The biaxial strain in the (0001) plane is sought at which the in-plane stress of Li2ZrF6 (P-31m) comes to 0.430 GPa, to within 0.100 GPa. Runs use SCAN with GPAW. The answer is limited to the computed settings, which are -1, -0.5, +0.5 and +1 %.

The first run, at +1 %, gives 1.000 GPa. The last result is too high. As more stretching needs more tensile stress, the next candidate is +0.5 %, whose run gives 0.484 GPa. The result meets the target of 0.430 GPa within the tolerance. The search is complete.